A worked example: the mean nearest-neighbour distance of NbN (WC type) as a function of the thickness of a film with (11-20) faces

The task: find the thickness of a film with (11-20) faces at which NbN (WC type) has a mean nearest-neighbour distance of 2.165 Å, give or take 0.003 Å. Calculations with r2SCAN, run in VASP 6.6.1, will answer it. For this question, the allowed settings are 5.9, 7.3, 8.8 and 10.3 Å. A run at any other setting is not possible.

Starting at 7.3 Å, the result is 2.144 Å. The value is too low. To learn which way to move, we need a second point, so we run at 5.9 Å and get 2.115 Å.

Because the last step took us away from the target, the next setting is 8.8 Å, on the opposite side, giving 2.155 Å. Right direction, not far enough. So the next setting is 10.3 Å, and the result is 2.166 Å. That is within the tolerance of the target, so the search is finished.

Here is a summary of all the runs, arranged in the order in which they were performed.

| thickness (Å) | mean nearest-neighbour distance (Å) |
|---|---|
| 7.3 | 2.144 |
| 5.9 | 2.115 |
| 8.8 | 2.155 |
| 10.3 | 2.166 |